**Looking through crystals of three elements for the right minimum direct gap**

The question was which of 10 crystals of three elements had a minimum direct gap of 3.55 eV, within 0.20 eV. We calculated the minimum direct gap one candidate at a time, with G0W0@r2SCAN in VASP 6.6.1. We did not relax the structures in these runs. That had been done beforehand with r2SCAN.

We already had the mean atomic mass for each candidate, as the table below shows.

```json
[
  {"candidate": "Zn3HgS4 (P3m1)", "mean atomic mass (u)": 66},
  {"candidate": "ZnBeSe2 (Pmn2_1)", "mean atomic mass (u)": 58},
  {"candidate": "MgCN2 (R-3m)", "mean atomic mass (u)": 16},
  {"candidate": "LiAlO2 (I4_1/amd)", "mean atomic mass (u)": 16},
  {"candidate": "MgCd2Se3 (P3m1)", "mean atomic mass (u)": 81},
  {"candidate": "In6BSb7 (R3)", "mean atomic mass (u)": 111},
  {"candidate": "AlInAs2 (P3m1)", "mean atomic mass (u)": 73},
  {"candidate": "B3Sb2As (P3m1)", "mean atomic mass (u)": 58},
  {"candidate": "Hf3TiO8 (Cmmm)", "mean atomic mass (u)": 59},
  {"candidate": "ZnSnO3 (R-3)", "mean atomic mass (u)": 46}
]
```

The choice was guided by earlier results for crystals of three elements, where those with a higher mean atomic mass mostly had a smaller minimum direct gap.

1. The first candidate was B3Sb2As, and its minimum direct gap came out as 1.80 eV.
2. The value was too low. Next came ZnSnO3, a crystal with a lower mean atomic mass (46 u), and it gave 3.59 eV.

That matched 3.55 eV, which made this the crystal we had been after.